I search 13 crystals that contain cobalt for a maximum zone-centre phonon frequency without LO shift of 329.8 cm⁻¹, allowing 9.0 cm⁻¹. One candidate at a time, I compute the maximum zone-centre phonon frequency without LO shift with PET-OMat-S in UPET.

Earlier calculations give the mean nearest-neighbour distance of each candidate, as listed below.

```
candidate    structure  mean nearest-neighbour distance (Å)
CoW3             Fm-3m                               2.6899
TiVCo2Si2       P2_1/m                               2.3609
Mn4CoNi2Pt        P4mm                               2.5336
ZrCo2Si6         P-3m1                               2.3511
Nb3Co2NiRu6       Pmm2                               2.6748
Fe5Co4Ni        P4/mmm                               2.4575
AlCoCu2           P4mm                               2.4541
Fe3Co8Pd          P2/m                               2.4756
FeCo2Ni           P2/m                               2.4933
Co2NiCuSn2        Immm                               2.5484
Fe3CoNiPd         P4mm                               2.4884
Co2Cu           I4/mcm                               2.2447
CoPtB2          P2_1/m                               2.0374
```

Earlier results for crystals that contain cobalt show that those with a larger mean nearest-neighbour distance mostly have a lower maximum zone-centre phonon frequency without LO shift. I use this to choose the next candidate.

The first candidate is Co2NiCuSn2. Its maximum zone-centre phonon frequency without LO shift is 238.7 cm⁻¹. Since that falls short, I pick AlCoCu2, with the smaller mean nearest-neighbour distance of 2.4541 Å. Its result is 324.8 cm⁻¹. This crystal is the answer, and I need no further candidates.